Screening films with (100) faces for a given net spin moment per atom

The aim is to find which of 11 films with (100) faces has a net spin moment per atom of 0.51 μB, within 0.06 μB. The net spin moment per atom is calculated with r2SCAN in the unnamed plane-wave code, one candidate at a time. The crystal structures were relaxed beforehand with a different method, PBEsol.

The following table summarizes the density of states near the Fermi level of the candidates, as obtained in earlier calculations.

| candidate | crystal structure | film | DOS within 0.2 eV of the Fermi level (states/eV per atom) |
|---|---|---|---|
| Fe3NiRu(100) | – | 12 Å, Ru at the surface | 0.74 |
| V5S2O8(100) | – | 11 Å, S at the surface | 0.36 |
| Sr2FeClO3(100) | P4/nmm | 9.7 Å | 0.12 |
| Mn2Fe3Co4Ni6(100) | – | 11 Å, Mn at the surface | 0.72 |
| Co5Si3Ge2(100) | C2/m | 17.9 Å | 0.45 |
| TiNbO4(100) | I-4m2 | 5.9 Å | 0.28 |
| V2SO3(100) | – | 9 Å, S at the surface | 0.28 |
| Co4Pd3(100) | C2/m | 15.6 Å | 0.82 |
| NaMnP(100) | P4/nmm | 7.4 Å | 0.45 |
| ThFe2Si2(100) | I4/mmm | 4.0 Å | 0.58 |
| Co3PdRu3Si3Ge2(100) | – | 14 Å, Pd at the surface | 0.36 |

The choice is guided by earlier results for films with (100) faces, in which a higher density of states near the Fermi level was mostly accompanied by a larger net spin moment per atom.

Starting with Mn2Fe3Co4Ni6(100), the search obtains a net spin moment per atom of 1.88 μB. Since the result is above the target, a crystal with a lower density of states near the Fermi level is chosen next. This is TiNbO4(100), whose density of states near the Fermi level is 0.28 states/eV per atom, and its result is 0.04 μB. This is too low, so the next candidate should have a higher density of states near the Fermi level: Co5Si3Ge2(100), with 0.45 states/eV per atom. It gives 0.26 μB. The last two results, joined by a straight line, indicate a density of states near the Fermi level of about 0.64 states/eV per atom. The next candidate is therefore ThFe2Si2(100), whose density of states near the Fermi level of 0.58 states/eV per atom is closest, and the calculation gives 0.53 μB. Since this result is within the tolerance of the target value, the search among the candidates is complete.